This search covers 14 crystals that contain antimony and looks for an elastic constant C12 of 57 GPa within 3 GPa, using PBEsol as implemented in the unnamed plane-wave code for one candidate after another.

Before starting, it helps to have the volume per atom of each candidate at hand. These values come from earlier calculations:

\begin{tabular}{lr}
\hline
candidate & volume per atom (Å³) \\
\hline
IrSb3 (Im-3) & 25.0 \\
Ga4SbAs2P (P-42m) & 23.4 \\
AuPd2SnSb (P3m1) & 19.4 \\
Ga5SbAs3P (R3m) & 23.3 \\
Al2SbP (P3m1) & 24.5 \\
Ga3SbAs2 (P3m1) & 24.6 \\
La2Sb (I4/mmm) & 31.3 \\
NiSb (NiAs type) & 16.8 \\
In2Ni3Sb (P6/mmm) & 16.8 \\
Ga2In5Sb7 (R3m) & 32.9 \\
Ca3Ag3SbP2 (P-62m) & 20.8 \\
AlGa2Sb2As (P3m1) & 26.8 \\
Al7Sb6As (R3m) & 28.2 \\
BaZnPdSb2 (P4/nmm) & 24.4 \\
\hline
\end{tabular}

To pick candidates we lean on earlier results for crystals that contain antimony: those with a larger volume per atom mostly have a lower elastic constant C12.

We start with In2Ni3Sb, which gives 119 GPa. Above target, so we go to AlGa2Sb2As, whose volume per atom is larger at 26.8 Å³. Result: 35 GPa. The linear estimate says a volume per atom of about 24.2 Å³. We pick BaZnPdSb2, whose volume per atom of 24.4 Å³ is the closest available, and obtain 55 GPa. The result lies within the tolerance, so this crystal is the one we wanted.